**Finding the pressure that gives MgTiO3 (R-3) a chosen density**

Using rigid-ion Morse in LAMMPS, we look for the pressure at which the density of MgTiO3 (R-3) equals 3.911 g/cm³ to within 0.009 g/cm³. We can run the calculation at 0, 3, 6 and 9 GPa, and at no other setting.

We start at 9 GPa and obtain 3.964 g/cm³. The result so far is too high, and pressure raises the density. On that basis the search continues with 3 GPa, which returns 3.843 g/cm³. From the last two runs, a linear estimate gives about 6.4 GPa. At 6 GPa, the nearest available setting, the result is 3.906 g/cm³. With this result inside the tolerance, the search is complete. It took three runs in total.